At what biaxial strain in the (0001) plane does the density of GaInSe2 (R3m) reach 5.17 g/cm³, to within 0.01 g/cm³? We answer this with PET-OMat-S+D3(BJ) calculations in UPET 0.3.1. Calculations are available only at 0, +1, +2 and +3 %, so the answer has to be one of these settings.

Starting at 0 %, we find 5.31 g/cm³. +2 % is the next choice: the value is too high, and stretching a crystal usually lowers its density. It yields 5.17 g/cm³. That is close enough to 5.17 g/cm³, and the search stops after two runs.